The question was which of 11 crystals of space group Cm that contain sulfur had an effective hole mass of 0.36 mₑ, within 0.02 mₑ. The effective hole mass was calculated for one candidate at a time with PBEsol in GPAW 26.7.0.

Values of minimum direct gap from earlier calculations were available for all candidates and are given below.

| candidate | minimum direct gap (eV) |
|---|---|
| Mg3Cd3Se2S4 | 0.572 |
| Cd4Pb4SeS7 | 1.565 |
| ZnCd6Te6S | 0.575 |
| Bi3SbTe3S3 | 0.589 |
| Zn5HgTe5S | 0.471 |
| Zn3Cd3Te5S | 0.597 |
| Cd4Se3S | 0.614 |
| Zn4Pb4SeS7 | 1.781 |
| LiLu4CuAg2S8 | 1.683 |
| ZnCd4SeS4 | 0.921 |
| Mg2ZnHgS4 | 1.559 |

Earlier results for crystals of space group Cm that contain sulfur showed that those with a larger minimum direct gap mostly had a larger effective hole mass, and this guided the choice of candidates.

First, Cd4Se3S was taken, giving an effective hole mass of 0.19 mₑ.

The value lay below the target, so ZnCd4SeS4, with a larger minimum direct gap (0.921 eV), followed. It gave 0.27 mₑ.

A candidate with a larger minimum direct gap was needed because the result was too low. Mg2ZnHgS4, with 1.559 eV, gave 0.61 mₑ.

After three runs, the search ended without a match. The results so far and the rule that guided the search placed the minimum direct gap of the wanted crystal between 0.921 eV and 1.559 eV, but none of the untried candidates fell in that range. The closest result was that of ZnCd4SeS4, at 0.27 mₑ.